Matching the strain normal to the plane of ZrTiPb2O6 (Pmm2) to a goal through the biaxial strain in the (001) plane

Using r2SCAN in the unnamed code, we look for the biaxial strain in the (001) plane that brings the strain normal to the plane of ZrTiPb2O6 (Pmm2) to −1.23 %, with a tolerance of 0.10 %. The available settings are limited to -1, -0.5, +0.5 and +1 %.

At −1 %, the first calculation yields 1.88 %.

Our current value is too high, and a crystal that is stretched in a plane usually gets thinner across it. The search therefore moves to −0.5 %, which gives 0.80 %.

From a straight line through the previous two runs, the estimate is about +0.44 %. The next run is at +0.5 %, as near to it as we can get, giving −0.96 %.

The last step went the right way but not far enough, so we go on to +1 %. It gives −1.68 %.

No setting reaches the target. The settings +0.5 % and +1 % are neighbours, and the target of −1.23 % lies between their results, but neither result is within the tolerance. The closer one is +0.5 %, with −0.96 %. A straight line between the two results would reach the target at about +0.69 %.